# Finding a crystal with a set maximum zone-centre phonon frequency without LO shift among crystals that contain nickel

Among 14 crystals that contain nickel, the aim was a maximum zone-centre phonon frequency without LO shift of 419 cm⁻¹ to within 3 cm⁻¹. Each candidate was calculated in turn with EAM in LAMMPS.

Each candidate's mean nearest-neighbour distance, taken from earlier calculations, is given in the table.

| candidate | structure | mean nearest-neighbour distance (Å) |
|---|---|---|
| Fe2Ni3 | Immm | 2.50 |
| Co3Ni2Pd5 | P3m1 | 2.58 |
| Fe5Ni4AgPt2 | Pmm2 | 2.52 |
| Co3Ni3Cu2 | R-3m | 2.45 |
| Co3Ni2Pd3 | Pmm2 | 2.58 |
| Fe2CoNi2Pt3 | Pmmm | 2.54 |
| TaCo3Ni3Mo | Pm | 2.50 |
| TaNiWMo | F-43m | 2.71 |
| Fe2Co3Ni3 | Pmc2_1 | 2.50 |
| CoNiPt2 | Pmmm | 2.60 |
| FeNiPdPt | P2/m | 2.60 |
| Al4NiPt | I422 | 2.61 |
| Fe2Ni3 | C2/m | 2.43 |
| Fe5Co4Ni | R-3m | 2.45 |

Earlier results for crystals that contain nickel showed that those with a larger mean nearest-neighbour distance mostly had a lower maximum zone-centre phonon frequency without LO shift, and this guided the choice.

First, Co3Ni2Pd3 was calculated and gave 267 cm⁻¹. The value fell short of the target, so we moved to a smaller mean nearest-neighbour distance and took Fe2Ni3 (C2/m) (2.43 Å), which gave 420 cm⁻¹. After two runs, Fe2Ni3 (C2/m) gave 420 cm⁻¹ and met the target.